**Determination of the share of K replaced by Na at which KHS (Pmc2_1) attains a prescribed lattice parameter b**

The task is to find the share of K replaced by Na at which the lattice parameter b of KHS (Pmc2_1) reaches 4.391 Å, within 0.040 Å. This is answered by calculations with PBEsol in VASP. Calculations can be carried out only at the following settings: 0, 25, 75 and 100 %.

The search begins at 100 %, where the result is 4.212 Å.

The first run, at the extreme setting, gave a value that was too low, which leaves only one direction open. The run at 25 % comes next and yields 4.531 Å.

Taking the last two runs and assuming a straight line, the target is expected near 58 %. The nearest possible setting is 75 %, and it gives 4.313 Å.

The target of 4.391 Å lies between the results for 25 % and 75 %, which are neighbouring settings, but neither result is within the tolerance. The closer of the two is 75 %, with 4.313 Å. A straight line between the two results reaches the target at about 57 %.

All of the runs discussed above appear in the following table, in chronological order.

```
share replaced (%)  b (Å)
100                 4.212
25                  4.531
75                  4.313
```